A search over crystals with the zinc-blende structure for a chosen value of elastic constant C12

To find an elastic constant C12 of 55.40 GPa, within 3.00 GPa, among 10 crystals with the zinc-blende structure, we calculate the elastic constant C12 of single candidates in turn, with PET-OMat-S+D3(BJ) in UPET 0.3.1.

We start from values of volume per atom that were already calculated for every candidate:

```
candidate  volume per atom (Å³)
AlAs                     22.786
InP                      25.567
HgS                      25.939
AlP                      20.261
InSb                     35.193
InAs                     28.603
CdSe                     28.701
InN                      15.765
TiC                      12.932
ZrC                      16.131
```

Among crystals with the zinc-blende structure, a larger volume per atom has mostly gone together with a lower elastic constant C12 in earlier results, and this guides our choice. We begin with HgS, for which the calculation gives 50.22 GPa. This is too low, so we turn to a crystal with a smaller volume per atom: InP, whose volume per atom is 25.567 Å³. It gives 51.31 GPa. The value lies below the target. Moving to a smaller volume per atom, we calculate AlP, whose volume per atom is 20.261 Å³, and get 66.63 GPa. Joining the last two results by a straight line, we expect the target at a volume per atom near 24.150 Å³. The closest remaining candidate is AlAs (22.786 Å³), which gives 55.41 GPa. The search is finished, since this crystal comes close enough to 55.40 GPa. It took four runs.